**Screening of crystals that contain sulfur for a target effective hole mass**

Which of 11 crystals that contain sulfur has an effective hole mass of 3.2 mₑ, within 0.1 mₑ? The effective hole mass is calculated with PBE in VASP, one candidate at a time.

The band gap of each candidate is known from earlier calculations and is listed below.

| candidate | structure | band gap (eV) |
|---|---|---|
| Zn2CdHg2S5 | Imm2 | 0.6 |
| Zn3HgSeS3 | P3m1 | 0.7 |
| Na5AuSO2 | P4/mmm | 2.0 |
| ZnPb4Se4S | I4mm | 0.4 |
| Ag2P2TeS5 | Cm | 1.1 |
| NaLiSO4 | P6_3 | 4.9 |
| NaGaP2S7 | C2 | 2.0 |
| MgZn2HgSe2S2 | P1 | 1.0 |
| La4MgS6O | P6_3mc | 2.8 |
| MgAl4CdS8 | F-43m | 2.5 |
| Cu3AgSO | R3m | 1.1 |

Earlier results for crystals that contain sulfur show that those with a larger band gap mostly have a larger effective hole mass. This guides the choice among the candidates.

Starting with ZnPb4Se4S, the result is 0.3 mₑ. This is too low, so the next candidate has a larger band gap: La4MgS6O, at 2.8 eV. It gives 0.9 mₑ. The value is too low. With a larger band gap of 4.9 eV, NaLiSO4 is next and gives 3.2 mₑ. The result lies within the tolerance, so this crystal is the one sought. The search took three runs.